So for NiAg2Pd (Pmmm), we're looking for the biaxial strain in the (010) plane where the mean nearest-neighbour distance comes out at 2.753 Å, within 0.001 Å. The runs are PBE, done in VASP. We can't pick any setting we like. We can run at -0.8, 0, +0.8 and +1.6 %, and only there.

The first run is at -0.8 %, and it gives 2.733 Å.

Right now we are too low. Here is the physics: stretching a crystal usually moves its atoms apart. That points to +0.8 %. The result is 2.753 Å.

That is close enough to 2.753 Å. The search is done after two runs.